The aim is to find the strain along [100] under uniaxial stress that brings the volume per atom of Pt2Ir2Si3Ge (Pm) to 14.929 Å³, to within 0.008 Å³. Each run is a calculation with PBEsol in Quantum ESPRESSO 7.5. Calculations are available only at 0, +1, +2 and +3 %.

The search begins at 0 %, which gives 14.772 Å³. So far the value is too low. It is known that stretching a crystal usually gives it more volume, and this points to +1 % as the next setting. The calculation there gives 14.833 Å³. A linear estimate from the two latest runs gives about +2.6 %. Running at +3 %, the closest available setting, yields 14.929 Å³. The result is within the tolerance, and with that the search is complete after three runs.